At what biaxial strain in the (001) plane does the mean nearest-neighbour distance of YCrO3 (Pnma) come to 2.0686 Å, within a tolerance of 0.0006 Å? Calculations with MACE-MPA-0 in MACE are used to find out. Calculations for this entry are available only at -1.5, -1, -0.5 and 0 %.

Starting at −0.5 %, the calculation gives 2.0654 Å. So far the result is too low. It is known that stretching a crystal usually moves its atoms apart, so 0 % is the natural next step, and it gives 2.0687 Å. The result lies within the allowed deviation from the target, so the search ends after two runs.